The search covers 10 crystals that contain aluminium, looking for a minimum direct gap of 0.5 eV give or take 0.1 eV. Each candidate is calculated in turn, with MS2 in GPAW 26.7.0. The structures used here were relaxed in advance at the PBE level. Below are the candidates and their already known mean atomic mass.

| candidate | structure | mean atomic mass (u) |
|---|---|---|
| AlAs | wurtzite | 51.0 |
| AlInAs2 | R3m | 72.9 |
| Al2AsP | R3m | 40.0 |
| Al2SbP | P3m1 | 51.7 |
| Al2GaSb2As | P3m1 | 73.7 |
| ScAlN2 | P3m1 | 25.0 |
| CsLaAl2As2 | Pm | 79.3 |
| AlN | wurtzite | 20.5 |
| AlGa2As2P | Imm2 | 57.9 |
| AlGa3P4 | Cm | 45.0 |

For crystals that contain aluminium, earlier results link a higher mean atomic mass with a smaller minimum direct gap in most cases. That trend steers the choice of candidate.

1. First candidate: AlN. It gives 4.4 eV.
2. Above the target, so the search moves to a higher mean atomic mass. CsLaAl2As2, with 79.3 u, gives 0.6 eV.

This is the crystal that was looked for, so the search ends here.